Take CoAg (R-3m). Which biaxial strain in the (0001) plane gives it a quasiparticle mass enhancement of 5.930, to within 0.090? We'll find out by running PBEsol+DMFT in w2dynamics. Before these runs, the structures had already been relaxed, using PBEsol. The DMFT results are for the paramagnetic state at 600 K. We can't pick any setting we like. We can run at -0.8, 0, +0.8 and +1.6 %, and only there.

Start with 0 %. It comes out at 5.716. We're below the target. Which way to move? One run can't say. So we try -0.8 %, and get 5.245. The value went the wrong way. So we switch sides and run +0.8 %. That comes out at 6.183. Between 0 % and +0.8 % there is nothing else to try. The target 5.930 lies between them, yet both results miss the tolerance. We report 0 %, with 5.716, as the closest. A straight line between the two suggests +0.37 %.